Picking from crystals that contain hafnium a crystal with the right formation energy

Among 9 crystals that contain hafnium, the aim was to find one whose formation energy is -0.709 eV/atom, give or take 0.100 eV/atom. Each candidate was calculated in turn with r2SCAN+rVV10, using VASP. Here are the mean nearest-neighbour distances of the candidates, as known from previous calculations:

| candidate | structure | mean nearest-neighbour distance (Å) |
|---|---|---|
| Zr3HfSe8 | P-4m2 | 2.6677 |
| HfMoS4 | P-6m2 | 2.4778 |
| BaSrHf2O6 | Cmmm | 2.2102 |
| HfInIrRu | F-43m | 2.7792 |
| HfWSe4 | P3m1 | 2.6036 |
| HfSeS | Pm | 2.5783 |
| Hf3NbO8 | P-4m2 | 2.0519 |
| HfCo2Si2 | I4/mmm | 2.3423 |
| HfAlIrRu | F-43m | 2.6989 |

Within crystals that contain hafnium, earlier results point to a higher formation energy for those with a larger mean nearest-neighbour distance in most cases, so I used that as a guide.

The first candidate was BaSrHf2O6, with a formation energy of -3.800 eV/atom.

Since the result is below the target, I picked HfInIrRu, whose mean nearest-neighbour distance is larger, at 2.7792 Å. It came out at -0.732 eV/atom.

So this is the crystal in question, and the search ended after two runs.